The question is at which strain along [11-20] under uniaxial stress the uniaxial stress of ZnCdTe2 (P3m1) reaches −0.241 GPa, within 0.060 GPa. We answer it with bond-order calculations in LAMMPS. For this question, only the settings -1.5, -0.75, +0.75 and +1.5 % are open to us in the runs.

Run 1 is made at +0.75 %. Result: 0.401 GPa.

Known from physics: more stretching needs more tensile stress. With the current value too high, the search moves to −1.5 % and obtains −0.532 GPa.

The last two runs, joined by a straight line, point to roughly −0.80 %. At −0.75 %, the nearest setting available, the result is −0.259 GPa.

Since this value is within the tolerance, we stop here, after three runs.

For reference, all runs are collected in the following table in the order they were carried out.

```
strain (%)  uniaxial stress (GPa)
0.75                        0.401
−1.5                       −0.532
−0.75                      −0.259
```